Using SevenNet-0 in SevenNet 0.13.0, I calculate the elastic constant C44 of one candidate at a time, looking among 12 crystals of the WC type for a value of 85.42 GPa within 3.00 GPa.

Earlier calculations supply the following mean nearest-neighbour distances for the candidates.

| candidate | mean nearest-neighbour distance (Å) |
|---|---|
| NbC | 2.29 |
| CuAg | 2.75 |
| RuW | 2.76 |
| CoW | 2.61 |
| CoRh | 2.57 |
| CuIr | 2.65 |
| MoC | 2.21 |
| MoN | 2.19 |
| FePd | 2.66 |
| NbNi | 2.75 |
| CuRh | 2.65 |
| NiPd | 2.62 |

Within crystals of the WC type, earlier results link a larger mean nearest-neighbour distance to a lower elastic constant C44 in most cases. I let this steer the search.

1. The search begins with CoRh, with an elastic constant C44 of 50.52 GPa.
2. Too low. I pick MoC, with a smaller mean nearest-neighbour distance of 2.21 Å, and get 149.91 GPa.
3. That is too high, so I turn to a crystal with a larger mean nearest-neighbour distance: NbC, at 2.29 Å. It gives 85.78 GPa.

This crystal meets the target, which ends the search after three runs.